The task is to bring the mean nearest-neighbour distance of NiO (R-3m) to 2.0875 Å, within 0.0007 Å, by changing the strain along [11-20] under uniaxial stress. Each run is an HSE06 calculation in the unnamed plane-wave code. The choice is limited to -2.25, -1.5, -0.75 and 0 %. A run at a setting in between is not possible.

We begin with -2.25 % and obtain 2.0740 Å. So far the result is too low. Because stretching a crystal usually moves its atoms apart, the next setting is -1.5 %. It gives 2.0783 Å. By a straight line through the last two runs, the target lies near +0.10 %. The nearest setting is 0 %. It yields 2.0875 Å. That is within the tolerance, so the search stops here.

The next table gives every run from this text, from first to last.

| strain (%) | mean nearest-neighbour distance (Å) |
|---|---|
| -2.25 | 2.0740 |
| -1.5 | 2.0783 |
| 0 | 2.0875 |